# Finding the biaxial strain in the (100) plane at which Ga4Ru3 (C2/m) reaches a chosen in-plane stress

To see at which biaxial strain in the (100) plane Ga4Ru3 (C2/m) attains an in-plane stress of 0.81 GPa, within 0.10 GPa, we run a sequence of calculations with PBEsol in the unnamed code. It is worth stating the constraint explicitly: the only settings available for runs are -1, -0.5, +0.5 and +1 %.

A first run at -0.5 % yields -0.66 GPa. The value so far is too low. Since more stretching needs more tensile stress, the next setting should lie on the side this indicates, and so we take +0.5 %, which gives 0.62 GPa.

Since the change went the right way but not far enough, the next run is at +1 %. It gives 1.17 GPa. No setting delivers a result within the tolerance. The target of 0.81 GPa is bracketed by the adjacent settings +0.5 % and +1 %, but neither one is close enough. We therefore report +0.5 %, with 0.62 GPa, as the nearest, and note that a linear estimate puts the target at about +0.67 %.